At what share of Cd replaced by Zn does the longitudinal speed of sound of Cd4TeSe2S (Pmm2) reach 3.66 km/s, within 0.03 km/s? Calculations with PET-MAD-S 1.6 in UPET were used to find out. Bear in mind that we can only look at 25, 50, 75 and 100 %, since those are the settings for which runs can be done here.

Starting from 50 %, the first result is 3.89 km/s. Too high so far, and one point is not enough to choose a direction. The second run, at 100 %, gives 4.36 km/s. From the last two runs, a linear estimate places the target at about 26 %. At 25 %, the closest available setting, the result is 3.68 km/s. This is within the tolerance of the target, so the search stops here after three runs.